### Substitution energy as a criterion for choosing among gallium-doped crystals

For 12 gallium-doped crystals, the substitution energy is not yet known. The crystal that reaches 1.162 eV, within 0.080 eV, is located by calculating the candidates successively with PET-MAD-S 1.6+D3(BJ) in UPET 0.3.1.

The table below gives, for each candidate, the change in volume per atom obtained in earlier calculations.

| candidate | crystal structure | defect | change in volume (%) |
|---|---|---|---|
| CdHg3Te4 | Pmm2 | Ga-doped, cell of 32 atoms | -0.7 |
| Si5GeN8 | I-4 | Ga-doped, cell of 28 atoms | 1.9 |
| Al2PN | P3m1 | Ga-doped, cell of 36 atoms | 0.4 |
| Zn3Cd3TeS5 | P3m1 | Ga-doped, cell of 36 atoms | 0.9 |
| Al2CdSe4 | I-4 | Ga-doped, cell of 35 atoms | 0.1 |
| MgCd4Te2Se3 | Cm | Ga-doped, cell of 30 atoms | -1.1 |
| MgGeAs2 | I-42d | Ga-doped, cell of 32 atoms | -0.3 |
| Ba2TiSnO6 | Fm-3m | Ga-doped, cell of 40 atoms | -1.1 |
| MgZnO2 | Amm2 | Ga-doped, cell of 24 atoms | 0.8 |
| HfTiSi2C4 | P3m1 | Ga-doped, cell of 32 atoms | 1.0 |
| InP | zinc blende | Ga-doped, cell of 32 atoms | -1.5 |
| Cd2SeS | P3m1 | Ga-doped, cell of 32 atoms | -1.2 |

For gallium-doped crystals, previous results indicate that the substitution energy is mostly higher where the change in volume per atom is larger. The choice of the next candidate is based on this trend.

Ga-doped Cd2SeS is calculated first and gives 0.217 eV.

Being too low, this result points to a crystal with a larger change in volume per atom. The choice falls on Ga-doped MgGeAs2 (-0.3 %), which yields -0.420 eV.

Against the expected tendency, Ga-doped MgGeAs2 lies further from the target. Evidently the change in volume per atom does not determine the result alone. The search proceeds. As the result falls short of the target, the next candidate should have a larger change in volume per atom. Ga-doped Si5GeN8, with 1.9 %, gives 2.852 eV.

On a linear estimate from the two most recent results, the target corresponds to a change in volume per atom near 0.8 %. The closest remaining candidate is Ga-doped MgZnO2, at 0.8 %. Its result is 0.965 eV.

A straight line through the last two results places the target at a change in volume per atom of about 0.9 %. Of the remaining candidates, Ga-doped Zn3Cd3TeS5 comes nearest (0.9 %), and it gives 1.129 eV.

Its value lies within the tolerance, and this crystal is accordingly the one that was sought. The search required five runs.